The aim is to find the strain along [001] under uniaxial stress at which Si5Ge (C2/m) reaches a volume per atom of 20.38 Å³, to within 0.01 Å³. We use Tersoff calculations, run in LAMMPS. The settings we can compute are limited to -1.5, -1, -0.5 and 0 %.

The starting point is 0 %, with a result of 20.44 Å³.

So far the result is too high. We know that stretching a crystal usually gives it more volume, and that points the search toward −0.5 %. The run with −0.5 % gave 20.38 Å³. This is close enough to the target of 20.38 Å³, and the search ends after two runs.